Which pressure gives GaB3N4 (Imm2) an effective electron mass of 0.519 mₑ, to a tolerance of 0.010 mₑ? Runs with r2SCAN+D4 in VASP settle the question. Runs can be performed only at 0, 2, 4, 6 and 8 GPa.

At 8 GPa, the starting point, the result is 0.402 mₑ. The search began at the end of the range. That first value was too low. So the remaining settings all lie on one side. Next comes 4 GPa, which gives 0.470 mₑ.

A straight line through the last two runs reaches the target at about 1.1 GPa. The nearest available setting, 2 GPa, gives 0.522 mₑ. This falls within the tolerance of the target, so the search ends.